Here it is shown how one of 15 boron-doped crystals can be found with a maximum gap near the Fermi level within 0.100 eV of 2.068 eV. Each calculation is made with PBEsol in VASP 6.6.1 and covers a single candidate.

The distance to the site's neighbours of each candidate is known from earlier calculations and is listed in the following table.

```
candidate	crystal structure	defect	mean distance to neighbours (Å)
C	diamond	B-doped, cell of 32 atoms	1.590
Si3Ge2	R-3m	B-doped, cell of 30 atoms	2.117
Si3Ge3N8	R3	B-doped, cell of 28 atoms	1.615
Ge2SiN4	R3m	B-doped, cell of 28 atoms	1.722
Si5GeN8	Pm	B-doped, cell of 28 atoms	1.606
LiC	Immm	B-doped, cell of 32 atoms	1.373
Mg2ZnO3	P-3m1	B-doped, cell of 24 atoms	2.010
GeC3O8	C2	B-doped, cell of 24 atoms	1.474
GaN	wurtzite	B-doped, cell of 36 atoms	1.654
SiSn5C6	P31m	B-doped, cell of 36 atoms	2.175
Si3SnC4	R3m	B-doped, −0.5% biaxial strain in the (111) plane, cell of 32 atoms	2.011
BeTeO4	I-4	B-doped, cell of 30 atoms	1.479
Si3Sn2C5	R3m	B-doped, cell of 30 atoms	1.805
MgZnSiO4	Cm	B-doped, cell of 28 atoms	1.625
Si2GeN4	Cc	B-doped, cell of 28 atoms	1.592
```

Among boron-doped crystals, a larger distance to the site's neighbours has mostly been found together with a smaller maximum gap near the Fermi level in earlier results. The search is guided by this rule.

1. First, B-doped SiSn5C6 is calculated, and a value of 1.279 eV is found.
2. A smaller distance to the site's neighbours should bring the value up, so B-doped Si3SnC4 is chosen, with 2.011 Å. Its result is 1.223 eV.
3. With B-doped Si3SnC4, the search has moved away from the target, contrary to the rule of thumb. Distance to the site's neighbours is thus only a rough guide, and further candidates are tried. A smaller distance to the site's neighbours should bring the value up, so B-doped Si3Sn2C5 is chosen, with 1.805 Å. Its result is 0.841 eV.
4. For B-doped Si3Sn2C5, the result moved away from the target rather than towards it. It can be seen that distance to the site's neighbours is not the only thing that matters. The search is therefore carried on. A smaller distance to the site's neighbours should bring the value up, so B-doped C is chosen, with 1.590 Å. Its result is 3.846 eV.
5. If a straight line is drawn through the last two results, the target is expected at a distance to the site's neighbours of about 1.717 Å. The closest candidate left is B-doped Ge2SiN4 (1.722 Å), for which 2.022 eV is obtained.

The target, 2.068 eV, is met within the tolerance, so the search ends with this crystal after five runs.